For 13 crystals that contain silicon, the band gap is computed candidate by candidate with PBE0 in the unnamed code until one reaches 8.029 eV within 0.300 eV. Structural relaxation was performed with PBEsol before the property calculations.

Known values of mean atomic mass for all candidates are as follows.

| candidate | mean atomic mass (u) |
|---|---|
| Sc2GaInSiO8 (Cm) | 33.1 |
| Hf3Si4GeO16 (P1) | 40.7 |
| HfTi2SiO8 (Pm) | 35.9 |
| W2MoSiGe5 (C2) | 95.0 |
| Si4GeSnO12 (C222) | 27.5 |
| Si2SnC3 (Imm2) | 35.2 |
| Ca2SiO4 (P2_1/c) | 24.6 |
| HfTiSiGeO8 (Pm) | 37.9 |
| SiO2 (P4_12_12) | 20.0 |
| Si5GeSn2 (R3m) | 56.3 |
| SiO2 (P6_222) | 20.0 |
| ZnSiO3 (Ibam) | 28.3 |
| Al2Ga2SiO8 (C2/m) | 26.9 |

Among crystals that contain silicon, previous calculations indicate that those with a higher mean atomic mass mostly have a smaller band gap, which is used to select the next candidate.

For HfTi2SiO8, the first candidate, the calculated band gap is 4.163 eV. The last value lies below the target. Moving to a lower mean atomic mass, SiO2 (P4_12_12) (20.0 u) is calculated, and 8.136 eV is obtained. The crystal therefore matches the target of 8.029 eV within tolerance, after two runs.